At which pressure does the band gap of CuAgCl2 (P3m1) come to 0.362 eV, within 0.010 eV? The following runs with PBE in GPAW 26.7.0 settle this. In this workflow the setting can take the values 0, 2, 4 and 6 GPa and nothing in between.

At 0 GPa, the first calculation gives 0.325 eV. Since the first run already sat at one end of the range and fell short, the search can only continue in one direction. The next run uses 2 GPa and returns 0.366 eV.

That is close enough to 0.362 eV to fall within the tolerance, and the search stops after two runs. From interpolation between the runs, the setting for exactly 0.362 eV is about 1.80 GPa.